We search 15 crystals that contain aluminium for one with a bulk modulus of 73.28 GPa within 8.00 GPa, calculating the bulk modulus with SevenNet-0 in SevenNet for one candidate at a time.

The table below lists the formation energy of each candidate from earlier calculations.

| candidate | formation energy (eV/atom) |
|---|---|
| Zr6Hf4VAlN12 (C2) | -1.5692 |
| Ta3Al3C5 (P6_3/mmc) | -0.3956 |
| TiAlCoCu (P4mm) | -0.4451 |
| Ca2TaAlO6 (P4/mmm) | -3.0285 |
| Al2CdTe2Se2 (C2) | -0.6718 |
| Li3Al2Bi2 (C2/m) | -0.2175 |
| LaYAl2O6 (P4/mmm) | -3.2831 |
| Mg2Al3GaO8 (R-3m) | -2.8015 |
| AlInCu (half-Heusler) | -0.0181 |
| Al5Cu3Au2 (C2/m) | -0.2829 |
| Sc3AlN4 (Pm-3m) | -1.7006 |
| AlGaIn2Sb4 (Cm) | -0.1319 |
| Ti2NbAlC2 (P3m1) | -0.7733 |
| V4AlTe8 (F-43m) | -0.3732 |
| Ti6AlSn (P-6m2) | -0.3383 |

The choice follows a trend from earlier results for crystals that contain aluminium: those with a higher formation energy mostly show a lower bulk modulus.

We start with TiAlCoCu, whose bulk modulus comes out at 143.92 GPa. Since the result is too high, the next candidate has a higher formation energy. For AlInCu (-0.0181 eV/atom), we obtain 73.25 GPa. The result identifies this crystal as the one sought.